Target density of B2PN (Cm): scan over biaxial strain in the (001) plane

The task was to find the biaxial strain in the (001) plane at which the density of B2PN (Cm) reached 3.187 g/cm³, within 0.007 g/cm³. This was answered with calculations using GFN1-xTB in tblite 0.8.0. The available settings were -1.5, -0.75, 0, +0.75 and +1.5 %, and no runs were made at other values.

We started at 0 %, which gave 3.119 g/cm³. The value at that point was too low. Since stretching a crystal usually lowers its density, the next run used -1.5 %, which gave 3.192 g/cm³. With this result inside the tolerance, the search was complete after two runs.